For 11 crystals of space group P4/nmm, the density is calculated with r2SCAN in VASP, candidate by candidate, until one reaches 5.236 g/cm³ within 0.300 g/cm³. The known mean atomic mass of the candidates is as follows.

| candidate | mean atomic mass (u) |
|---|---|
| NbVC | 52 |
| LaYN2 | 64 |
| WSe3 | 105 |
| GaIrRe6 | 172 |
| BaNaHfBiO6 | 64 |
| RbLiSe | 57 |
| GaAu | 133 |
| PdWGe | 121 |
| CaMgBiF | 73 |
| KZnBi | 104 |
| PbBrCl | 108 |

Earlier results for crystals of space group P4/nmm show that those with a higher mean atomic mass mostly have a higher density. The search uses this to choose the next candidate. For GaAu, the first candidate, the result is 12.590 g/cm³. Since the value is above the target, a crystal with a lower mean atomic mass is chosen next. This is CaMgBiF, at 73 u, and it gives 5.430 g/cm³. The result is close enough to the target, and the search stops at this crystal.